Goal: find which of 10 crystals of space group R-3m has a band gap of 3.35 eV, within 0.10 eV. We calculate the band gap one candidate at a time with HSE03 in the unnamed plane-wave code. Before these calculations, all structures had been relaxed with PBE. For guidance, the mean atomic mass of each candidate, already known:

| candidate | mean atomic mass (u) |
|---|---|
| Li2MgMn3O8 | 23.64 |
| MnO | 35.47 |
| Zr2Ta3N5 | 79.53 |
| ZrSn3S8 | 58.65 |
| Cs4TiGeCl12 | 59.86 |
| Li2Mn3CdO8 | 29.94 |
| Na2MgMn3O8 | 25.94 |
| TlBiTe2 | 167.14 |
| MgZn3O4 | 35.56 |
| GaInN2 | 53.14 |

Earlier results for crystals of space group R-3m show that those with a higher mean atomic mass mostly have a smaller band gap, which helps pick the next candidate. The first run is TlBiTe2, giving 0.69 eV. Below target. Next is Zr2Ta3N5, with a lower mean atomic mass (79.53 u). Result: 0.00 eV. Not what the rule of thumb predicted: Zr2Ta3N5 is further off. Mean atomic mass isn't everything here. On to the next. Since we are below the target, we choose a crystal with a lower mean atomic mass. Li2MgMn3O8, at 23.64 u, gives 3.27 eV. This is the crystal we were looking for, found after three runs.